We determine the biaxial strain in the (001) plane at which the strain normal to the plane of In3As2P (Pmm2) reaches -1.42 % within 0.30 %, using GFN1-xTB calculations in tblite. Calculations are available only at the following settings: -2, -1, +1 and +2 %.

The search starts at -2 %, giving 2.69 %. The result so far is too high. Given that a crystal that is stretched in a plane usually gets thinner across it, -1 % is chosen next and yields 1.36 %. Taking the last two results as linear gives about +1.1 % for the target. The nearest available setting is +1 %, with -1.39 %. The target of -1.42 % is thus reached within tolerance after three runs.